Among 15 films that contain tantalum, a crystal with an electron affinity of 2.26 eV (tolerance 0.10 eV) is sought. Each candidate is calculated separately with r2SCAN in the unnamed plane-wave code.

The band gap of each candidate, known from earlier calculations, is listed below.

| candidate | crystal structure | film | band gap (eV) |
|---|---|---|---|
| TaAgS3(110) | Cmcm | 13.0 Å | 0.3 |
| LuTaO4(010) | Pc | 10.1 Å | 4.2 |
| LaTaO4(100) | I-4m2 | 4.0 Å | 4.6 |
| ScTaO4(100) | Cmmm | 6.7 Å | 1.8 |
| NaTaO3(11-20) | R3c | 11.0 Å | 3.6 |
| Mg2TaN3(010) | C2/m | 9.2 Å | 0.9 |
| YTaO4(100) | P2_1 | 10.2 Å | 3.5 |
| TaInSe2S2(001) | P2_1/c | 9.5 Å | 0.4 |
| Li2TaSbO6(11-20) | R-3 | 10.4 Å | 3.0 |
| Zr2TaSiC4(11-20) | P3m1 | 6.8 Å | 0.2 |
| Sr2TaGaO6(100) | I4/m | 8.3 Å | 3.6 |
| TaBO4(100) | I4_1/amd | 9.3 Å | 3.4 |
| Ta2O5(010) | Pmmn | 6.6 Å | 2.4 |
| TaC(110) | zinc blende | 6.8 Å | 0.3 |
| TaVO5(100) | Pmn2_1 | 9.4 Å | 1.9 |

Earlier results for films that contain tantalum show that those with a larger band gap mostly have a smaller electron affinity. This guides the choice of candidates.

1. Run 1, Ta2O5(010): 3.45 eV.
2. Since the value exceeds the target, the search moves to a larger band gap. LuTaO4(010), at 4.2 eV, gives 3.46 eV.
3. The result for LuTaO4(010) moved away from the target, contrary to the rule of thumb. Band gap therefore does not determine the outcome alone. The search continues. Since the value exceeds the target, the search moves to a larger band gap. LaTaO4(100), at 4.6 eV, gives 2.22 eV.

The value lies within the tolerance around the target of 2.26 eV, so this crystal is the one sought.